Among 9 crystals of space group R3m that contain nitrogen, we look for a longitudinal speed of sound of 4.280 km/s, within 0.200 km/s. The longitudinal speed of sound of each candidate is calculated in turn, with PET-MAD-S 1.6 in UPET. The following table gives the mean nearest-neighbour distance for each candidate, as obtained in earlier calculations.

| candidate | mean nearest-neighbour distance (Å) |
|---|---|
| Hf4TiC2N3 | 2.2389 |
| TiMoCN | 2.1193 |
| In4As2PN | 2.4373 |
| In4Sb2PN | 2.5103 |
| HfNb2V2N5 | 2.1372 |
| TiTaNb2N4 | 2.1519 |
| BaHfNCl | 2.5151 |
| Al3GaInN5 | 1.9201 |
| GaIn6As5N2 | 2.3975 |

For crystals of space group R3m that contain nitrogen, earlier results give a useful rule: the mean nearest-neighbour distance and the longitudinal speed of sound mostly move in opposite directions, so a larger mean nearest-neighbour distance points to a lower longitudinal speed of sound. We let this guide the search.

The search starts at Hf4TiC2N3, and the longitudinal speed of sound we obtain is 6.066 km/s.

Too high. We therefore choose In4As2PN, with a larger mean nearest-neighbour distance of 2.4373 Å, and obtain 4.373 km/s.

That is within the tolerance, so this crystal is the one we wanted.